**Finding the strain along [0001] under uniaxial stress at which PtSn (NiAs type) reaches a target mean nearest-neighbour distance**

Which strain along [0001] under uniaxial stress gives PtSn (NiAs type) a mean nearest-neighbour distance of 2.727 Å? We accept results within 0.001 Å. The calculations use VASP 6.6.1 with r2SCAN. We can only run the calculation at -1.5, -1, -0.5 and 0 %. No other settings are available.

Our first calculation is at 0 %. It yields 2.748 Å. With the value too high, and knowing that stretching a crystal usually moves its atoms apart, we choose −0.5 %. This run gives 2.741 Å. A linear estimate puts the target at about −1.50 %. We choose the nearest setting, −1.5 %. The run gives 2.727 Å. This meets the target. At −1.5 %, the value is 2.727 Å. The search took three runs.